The aim is to find, among 14 crystals that contain gallium, a crystal whose c-axis lattice thermal conductivity at 300 K comes to 8.43 W/(m K) within 0.90 W/(m K). The c-axis lattice thermal conductivity at 300 K of one candidate at a time is calculated with PBEsol in the unnamed plane-wave code.

Values of the Debye temperature for all candidates, taken from earlier calculations, appear in the following table.

```json
[
  {"candidate": "Ga4In3As7", "structure": "R3m", "elastic Debye temperature (K)": 280},
  {"candidate": "Zn2GaIn3O8", "structure": "R-3m", "elastic Debye temperature (K)": 452},
  {"candidate": "Al5GaN6", "structure": "P3m1", "elastic Debye temperature (K)": 838},
  {"candidate": "GaIn6As7", "structure": "R3m", "elastic Debye temperature (K)": 245},
  {"candidate": "GaIn6Sb7", "structure": "R3m", "elastic Debye temperature (K)": 200},
  {"candidate": "GaAlAs2", "structure": "P3m1", "elastic Debye temperature (K)": 349},
  {"candidate": "GaB2SbAs2", "structure": "P3m1", "elastic Debye temperature (K)": 442},
  {"candidate": "GaIn6P7", "structure": "R3m", "elastic Debye temperature (K)": 306},
  {"candidate": "Ga3InSb2As2", "structure": "P3m1", "elastic Debye temperature (K)": 260},
  {"candidate": "Ga6SbP5", "structure": "P3m1", "elastic Debye temperature (K)": 365},
  {"candidate": "Ga4SbAsP2", "structure": "I-42m", "elastic Debye temperature (K)": 347},
  {"candidate": "Ga7Sb2As2P3", "structure": "R3m", "elastic Debye temperature (K)": 332},
  {"candidate": "AlGa4As2P3", "structure": "R3m", "elastic Debye temperature (K)": 397},
  {"candidate": "GaIn2As2P", "structure": "I-4m2", "elastic Debye temperature (K)": 281}
]
```

The choice of candidates followed a trend seen in earlier results for crystals that contain gallium, where a higher Debye temperature mostly comes with a higher c-axis lattice thermal conductivity at 300 K.

1. Calculating Ga4SbAsP2 first yields a c-axis lattice thermal conductivity at 300 K of 21.74 W/(m K).
2. The result is too high. A crystal with a lower Debye temperature is chosen next, namely GaIn6As7, with 245 K, and the calculation gives 13.18 W/(m K).
3. Being above the target, this calls for a lower Debye temperature. The next candidate is therefore GaIn6Sb7, whose Debye temperature of 200 K leads to 8.13 W/(m K).

This crystal is the one that was looked for, and the search stopped here.